At which biaxial strain in the (0001) plane does WMo3N4 (P3m1) have a mean nearest-neighbour distance of 2.139 Å? A deviation of up to 0.001 Å is accepted. The search uses LDA calculations run in the unnamed plane-wave code. Calculations can be performed at -1.6, -0.8, 0, +0.8 and +1.6 % and at no other setting.

Run 1: -0.8 %. Result: 2.128 Å. The current value is too low. It is known that stretching a crystal usually moves its atoms apart. The next setting is chosen on that basis. The run uses 0 %. It gives 2.133 Å. The last two results define a straight line. It meets the target near +0.96 %. The next run is at +0.8 %, the nearest available setting, and gives 2.139 Å. The target of 2.139 Å is met within the tolerance. The search stops here.